Band gap of Mo4SeS7 (Cm) as a function of biaxial strain in the (100) plane: locating a target value

The aim is to find the biaxial strain in the (100) plane at which the band gap of Mo4SeS7 (Cm) reaches 0.75 eV, to within 0.02 eV. This is answered with r2SCAN+D3(BJ) calculations in GPAW. The available runs are restricted to -1.6, -0.8, 0, +0.8 and +1.6 %.

The search begins at -1.6 %, where the value is 1.03 eV. The first run was made at one end of the range of settings, and its value came out too high. Only settings on one side of it therefore remain, so -0.8 % was run next, giving 0.99 eV. The last step went the right way but not far enough, so the next run is at +0.8 %, further on. It gives 0.75 eV. The result is within tolerance, which concludes the search.

The runs described above are listed in the table below in the order in which they were carried out.

| strain (%) | band gap (eV) |
|---|---|
| -1.6 | 1.03 |
| -0.8 | 0.99 |
| 0.8 | 0.75 |